### Biaxial strain in the (0001) plane needed for a chosen band gap in Al3GaO6 (R3)

Question: at which biaxial strain in the (0001) plane does the band gap of Al3GaO6 (R3) reach 4.371 eV, within 0.030 eV? We answer this with PBE calculations in Quantum ESPRESSO. Only the settings 0, +0.8, +1.6 and +2.4 % are available for runs.

At 0 %, the first calculation gives 4.546 eV.

The opening run used one end of the settings. Its value is above what we want. Only the settings on one side can help now. With +0.8 %, the result is 4.390 eV.

This matches 4.371 eV within the tolerance. No further runs are needed.